The aim here is to find the biaxial strain in the (0001) plane at which Zn3TeO6 (R3) attains a band gap of 3.14 eV, to within 0.01 eV. The answer comes from calculations with HSE06@PBE, run in GPAW. The atomic positions and cell shapes come from a prior relaxation at the PBEsol level. Calculations are available only at the following settings: -3.6, -2.4, -1.2 and 0 %.

The search begins at -3.6 %, where the result is 3.19 eV. With the extreme setting of the first run giving too high a result, every remaining candidate lay on a single side of it. Of these, -1.2 % was tried next, and the calculation returned 3.13 eV. This meets the target within the tolerance, and two runs were needed in all.